### Matching a set minimum direct gap within crystals that contain aluminium

Among 8 crystals that contain aluminium, the search looks for a minimum direct gap of 2.551 eV, within 0.100 eV. Each candidate receives its own calculation with LDA in VASP 6.6.1. For every candidate, the mean atomic mass is already known and appears in the table.

```
candidate	mean atomic mass (u)
Al6Sb5As (P3m1)	70
ScAl5N6 (R3)	22
Al2GaAs3 (P3m1)	58
Al2CdTe4 (I-4)	97
Sc2AlIn3N6 (C2/m)	45
Mg2Sc2AlGaO8 (Pm)	26
La2YAlO6 (C2/m)	49
YAlAsP (R3m)	55
```

Among crystals that contain aluminium, a higher mean atomic mass mostly goes with a smaller minimum direct gap, according to earlier results. The search uses this to choose candidates. The first result, for Al2CdTe4, is 1.700 eV. That is too low, so the next candidate has a lower mean atomic mass: Al6Sb5As, with a mean atomic mass of 70 u. It gives 0.400 eV. Al6Sb5As moves the result away from the target, which shows that the mean atomic mass alone does not decide the outcome. Since the value lies below the target, the search picks Mg2Sc2AlGaO8, whose mean atomic mass of 26 u is lower. It gives 3.858 eV. A straight line through the last two results puts the target at a mean atomic mass of about 43 u. Among the remaining candidates, Sc2AlIn3N6 comes nearest (45 u) and gives 2.570 eV. The crystal therefore fits the target, which ends the search.